AlGa3SbP3 (P3m1): which biaxial strain in the (10-10) plane gives a mean nearest-neighbour distance of 2.3935 Å, to within 0.0030 Å? Calculations with PET-OMAD-S+D3(BJ) in UPET 0.3.1 should answer this. Possible settings for the runs: -3, -1.5, 0, +1.5 and +3 % only.

The first calculation, at 0 %, comes out at 2.3733 Å. +1.5 % next, because the value is too low and stretching a crystal usually moves its atoms apart. Result: 2.3861 Å.

From a linear estimate the target lies at about +2.4 %. The run at +3 %, as near as is available, gives 2.3945 Å. This is close enough to 2.3935 Å, so the search ends here, after three runs.